# The mean nearest-neighbour distance of ZrSe2 (CdI2 type) as a function of strain along [1-100] under uniaxial stress, with a search for a target value

For ZrSe2 (CdI2 type), I want the strain along [1-100] under uniaxial stress that puts the mean nearest-neighbour distance at 2.6879 Å, within 0.0020 Å. The runs use MACE-MPA-0+D3(BJ) in MACE. Runs were possible only at -2, -1, 0, +1 and +2 %, so the answer is limited to these settings.

Starting at 0 %, I get 2.6913 Å. The value so far is too high. Since stretching a crystal usually moves its atoms apart, I moved to -1 %, which gave 2.6833 Å. The search ends without a match. The target, 2.6879 Å, falls between the results for the neighbouring settings -1 % and 0 %, and neither result is within the tolerance. My best run is 0 %, with 2.6913 Å. A linear estimate between the two gives about -0.4 %.